# Finding a crystal with a chosen bulk modulus among crystals of three elements

This search goes through 12 crystals of three elements to find one with a bulk modulus of 28 GPa within 7 GPa. The calculations use MACE-MPA-0 in MACE 0.3.16, one crystal at a time. Previous calculations have established the mean nearest-neighbour distance of each candidate. These values are collected here.

| candidate | structure | mean nearest-neighbour distance (Å) |
|---|---|---|
| LuYCu6 | R-3m | 2.5522 |
| Sc5NiSb3 | P6_3/mcm | 2.8113 |
| SiGe3C4 | Pm-3m | 2.1843 |
| GaAlSb2 | F-43m | 2.6858 |
| TiTaCo | P3m1 | 2.5796 |
| ZnCdSe2 | I-42d | 2.5461 |
| Sr4BiSb | Cmmm | 3.4427 |
| In3CoNi2 | Cmmm | 2.6338 |
| Ta3AlC4 | Cmmm | 2.2040 |
| YSc5N6 | Pmmm | 2.2657 |
| CdSiO3 | R-3c | 1.9213 |
| InCu3O2 | Cmme | 1.9439 |

In earlier results for crystals of three elements, crystals with a larger mean nearest-neighbour distance were mostly found to have a lower bulk modulus. This is taken into account when selecting the next candidate.

1. We start with CdSiO3, which gives 220 GPa.
2. This is too high, so a crystal with a larger mean nearest-neighbour distance is next: Sc5NiSb3, whose mean nearest-neighbour distance is 2.8113 Å. It gives 69 GPa.
3. Since the value is too high, the next candidate is Sr4BiSb, with a larger mean nearest-neighbour distance of 3.4427 Å. Its result is 27 GPa.

This crystal therefore meets the requirement, which completes the search.